Target mean nearest-neighbour distance for CuAg (P4/mmm): a scan over strain along [001] under uniaxial stress

At which strain along [001] under uniaxial stress does CuAg (P4/mmm) have a mean nearest-neighbour distance of 2.6687 Å, to within 0.0020 Å? We address this with PBEsol calculations in Quantum ESPRESSO. Calculations could be carried out at -3, -1.5, 0, +1.5 and +3 % and at no other settings.

Run one is at 0 %, with a result of 2.6885 Å. The result so far is too high. It is known that stretching a crystal usually moves its atoms apart. The next run therefore uses -1.5 %. It gives 2.6783 Å. A linear estimate from the last two points puts the target near -2.9 %. We run at -3 %, the closest setting available. The result is 2.6698 Å. The search stops here. The setting -3 % yields 2.6698 Å, meeting the target after three runs.